Finding a crystal with a set density among crystals of space group P6_3/mmc

To find a density of 10.05 g/cm³, within 0.30 g/cm³, among 11 crystals of space group P6_3/mmc, we calculate the density of single candidates in turn, with BLYP in VASP.

The following table gives the mean atomic mass of all candidates, known before the search begins.

| candidate | mean atomic mass (u) |
|---|---|
| Ir | 192.2 |
| Na3Bi | 69.5 |
| Cr | 52.0 |
| Ba | 137.3 |
| Sc | 45.0 |
| Pb | 207.2 |
| Be | 9.0 |
| Mg | 24.3 |
| Sr | 87.6 |
| Rb | 85.5 |
| As | 74.9 |

We let earlier results for crystals of space group P6_3/mmc guide the choice. In those, a higher mean atomic mass mostly came with a higher density. Our first candidate, As, has a density of 5.72 g/cm³. Too low, then, and so the next candidate should have a higher mean atomic mass. We take Ba (137.3 u) and find 3.37 g/cm³. The result for Ba moved away from the target, against the rule of thumb, so the mean atomic mass is not all that counts. We continue the search. We fall short of the target, so the next candidate is Pb, with a higher mean atomic mass of 207.2 u. Its result is 9.88 g/cm³. That is close enough to the target of 10.05 g/cm³, so this crystal is our answer.